## Matching the density of HfZn3Ga3 (R-3m) to a target through the share of Ga replaced by Al

Using the unnamed code and r2SCAN+SOC, we sought the share of Ga replaced by Al at which the density of HfZn3Ga3 (R-3m) comes to 7.29 g/cm³, with a tolerance of 0.09 g/cm³. We can run at 0, 33.3, 66.7 and 100 % and at no other setting.

A first calculation at 0 % yields 7.83 g/cm³. With the first run at an extreme setting and its value too high, the search can only continue to one side. 33.3 % gives 7.25 g/cm³. The target, 7.29 g/cm³, is met within tolerance, and the search ends.